This section looks for the pressure at which the density of SrB3C3 (Pm-3n) comes to 4.62 g/cm³ (to within 0.01 g/cm³). The calculations use PBEsol in the unnamed code. Runs are possible at -2, -1, 0, 0.3, 0.7, 1.5, 3, 5, 7.5 and 10 GPa and at no other settings.

At 0 GPa, the starting point, the result is 4.56 g/cm³. The current value is too low. It is known that pressure raises the density, so the appropriate next step is 3 GPa, for which the value is 4.62 g/cm³. Since this is close enough to 4.62 g/cm³, the search ends at this point.